I have 13 films that contain oxygen to choose from, and I want one with an electron affinity of 3.979 eV within 0.100 eV. I compute the electron affinity for one candidate at a time, with HSE03 in the unnamed plane-wave code. The crystal structures used here had already been relaxed with PBEsol before I ran these calculations.

Here are the known values of the band gap for the candidates, taken from earlier calculations.

```
candidate,crystal structure,film,band gap (eV)
SnO2(010),Pbca,4.8 Å,3.701
YNbO4(100),P2_1,15.3 Å,3.761
Li2NbBiO6(11-20),R-3,5.2 Å,2.408
TiO2(110),P4_2/mnm,9.7 Å,2.643
ScInO3(11-20),R3c,8.1 Å,3.230
ZrTiO4(100),Pmn2_1,7.8 Å,5.251
NbVO5(010),Cm,3.7 Å,3.480
MgCdO2(10-10),R-3m,3.6 Å,1.446
Li10V3Al5Co2O20(100),–,"10 Å, Co at the surface",0.380
ScZnGaO4(11-20),R3m,8.2 Å,3.938
HfO2(100),P4_2/nmc,7.1 Å,5.073
MgZn2CuO4(110),–,"8 Å, Mg at the surface",2.776
Sc2TiSiO7(010),Cm,8.7 Å,5.432
```

Earlier results for films that contain oxygen indicate that the electron affinity tends to be smaller when the band gap is larger, so I chose candidates with this in mind.

The first candidate is TiO2(110), with an electron affinity of 5.719 eV. The value is above the target. I therefore chose ScZnGaO4(11-20), with its larger band gap of 3.938 eV, and got 2.806 eV. Drawing a straight line through the two latest results suggests a band gap of roughly 3.417 eV. The closest remaining crystal is NbVO5(010), at 3.480 eV, which yields 4.259 eV. From a linear estimate over the last two runs, the band gap should be about 3.568 eV. The closest remaining candidate is SnO2(010) at 3.701 eV, which gives 5.557 eV. The result for SnO2(010) moved away from the target, against the rule of thumb, so the band gap is not all that counts. I continue the search. Since the result is too high, I moved to YNbO4(100), whose band gap is larger at 3.761 eV. The result is 3.948 eV. With this result, I have found the crystal I was looking for, after five runs.